## Finding the biaxial strain in the (001) plane that sets the strain normal to the plane of WMoTe4 (P2_1/m)

We seek the biaxial strain in the (001) plane that brings the strain normal to the plane of WMoTe4 (P2_1/m) to 1.90 %. The tolerance is 0.30 %. Calculations use PBE+D3(BJ) in the unnamed code. Calculations are available only at -1.6, -0.8, +0.8 and +1.6 %.

At +1.6 %, the result is -1.50 %. The value so far is too low. Since a crystal that is stretched in a plane usually gets thinner across it, the next run uses +0.8 %. It gives -0.81 %.

A linear estimate from the last two runs gives about -2.34 %. We run at -1.6 %, the closest setting, and obtain 2.79 %. Drawing a straight line through the last two results points to about -1.01 %. At the nearest setting, -0.8 %, the result is 1.11 %. Results for -1.6 % and -0.8 % enclose the target of 1.90 %. These settings are neighbours, and both miss the tolerance. The best result is 1.11 %, for -0.8 %. Interpolating linearly gives an estimate of about -1.18 %.

The table below lists all runs in the order in which they were made.

```
strain (%)  normal strain (%)
1.6                     -1.50
0.8                     -0.81
-1.6                     2.79
-0.8                     1.11
```